### Which of the crystals that contain tin has the mean nearest-neighbour distance I want?

Among 12 crystals that contain tin I want to find one with a mean nearest-neighbour distance of 2.43 Å, within 0.02 Å. The mean nearest-neighbour distance is computed with r2SCAN+D3(BJ) in GPAW 26.7.0 for one candidate after another. For every candidate the mean atomic mass is known in advance, as the following table shows.

| candidate | structure | mean atomic mass (u) |
|---|---|---|
| HfTaSnTe6 | P3m1 | 138 |
| SnPbI6 | R3 | 136 |
| ZrSn3S8 | P-3m1 | 59 |
| GeSnSeS3 | P3m1 | 61 |
| GeSn | zinc blende | 96 |
| ZrSn2S6 | C2/m | 58 |
| PtSnS4 | C2/m | 74 |
| HfTiSn2Se3S5 | Pm | 72 |
| VSnSe2S2 | P3m1 | 65 |
| ZnSnO2 | P4mm | 54 |
| TiSnSe3S | P3m1 | 73 |
| SnP | R-3m | 75 |

Earlier results tell me that, for crystals that contain tin, the mean nearest-neighbour distance mostly follows the mean atomic mass. This guides which candidate I try next. The first candidate is HfTaSnTe6. It gives 2.87 Å. The result is too high. The next candidate should have a lower mean atomic mass, so I take PtSnS4, with 74 u, and obtain 2.42 Å. That is within the tolerance, so this is the crystal I was looking for.